Which of these 12 crystals that contain iodine has a formation energy of -1.0299 eV/atom, within 0.0400 eV/atom? We find out by calculating formation energy for one candidate after another with rVV10 in the unnamed code.

The table below collects the volume per atom of the candidates, as found in earlier calculations.

```
candidate    structure  volume per atom (Å³)
Al2Ga4As3I3         Cm                29.300
VMoI6            P-31m                34.953
PbI2              R-3m                43.027
ZnAl2P2I2          R3m                27.509
CoPd5I2         I4/mmm                20.796
H2SeC6S2I2         P-1                17.775
Al5GaAs3I3          Cm                29.200
Pb3I5Br           P3m1                41.743
Ga2IN             P3m1                22.546
Ag2ICl            Amm2                25.281
YPbI2N           P-6m2                30.045
CdI2              R-3m                36.546
```

Earlier results for crystals that contain iodine show that those with a larger volume per atom mostly have a lower formation energy. We can use that to guide the choice.

We start with Al2Ga4As3I3, and its formation energy comes out at -0.2976 eV/atom. Since the result is above the target, we pick PbI2 with its larger volume per atom of 43.027 Å³. That gives -0.9909 eV/atom. So this is the crystal we were looking for.